The question addressed here was at which pressure the mean nearest-neighbour distance of ZrGeO4 (Cmmm) would equal 1.9431 Å to within 0.0010 Å. It was answered with PBEsol calculations in CP2K. The grid of settings comprised 0, 1.5, 3, 4.5 and 6 GPa only.

At 0 GPa, the initial calculation yielded 1.9582 Å. The value obtained so far was too high. Since pressure usually brings the atoms closer together, the next run used 1.5 GPa, which gave 1.9529 Å. A straight line through the last two runs reached the target at about 4.3 GPa. The nearest available setting was 4.5 GPa, which gave 1.9430 Å. The result met the target of 1.9431 Å within the tolerance, so no further runs were made.